# Finding the strain along [100] under uniaxial stress at which BaH2 (Pnma) reaches a given uniaxial stress

Our task is to locate the strain along [100] under uniaxial stress that brings the uniaxial stress of BaH2 (Pnma) to 0.47 GPa, within 0.05 GPa, by means of CHGNet 0.3.0+D3(BJ) calculations in the chgnet package. Only the settings -2.4, -1.2, +1.2 and +2.4 % may be used for runs. Intermediate values are not accessible.

The calculation at +1.2 %, our starting point, gives 0.30 GPa. We know from physics that more stretching needs more tensile stress. With the present value too low, the appropriate next setting is +2.4 %, and the calculation there gives 0.49 GPa. This lies within the tolerance of the target, and the search ends here after two runs. If the value is taken to vary linearly between the runs, the target of 0.47 GPa itself corresponds to about +2.27 %.